The target is a mean nearest-neighbour distance of 1.780 Å for GeC (P-6m2), within 0.002 Å, and the setting to find is the share of Ge replaced by Si. The runs used PBEsol in Quantum ESPRESSO 7.5. Runs are possible only at 0, 16.7, 50, 83.3 and 100 %.

At 50 %, the first run gives 1.769 Å. The value is too low. With only one run the direction is unknown, so I tried 16.7 %, which gives 1.781 Å.

This meets the target of 1.780 Å within the tolerance, and the search stops after two runs. Exactly 1.780 Å would correspond to about 19.5 %, by interpolation between the runs.